## Finding the pressure that gives ZrGeO4 (Cmmm) a chosen lattice parameter c

The question here is at which pressure the lattice parameter c of ZrGeO4 (Cmmm) comes within 0.0009 Å of 3.0503 Å. I answered it with PBEsol calculations in VASP 6.6.1. The answer has to come from runs at 0, 1.5, 3, 4.5 and 6 GPa, as I cannot run at any other setting.

The first run, at 0 GPa, gives 3.0602 Å.
The current value is too high. From physics, pressure usually shortens the lattice parameters. The next setting is therefore 3 GPa, and there the value is 3.0506 Å.
With this result the search is finished, after two runs in total.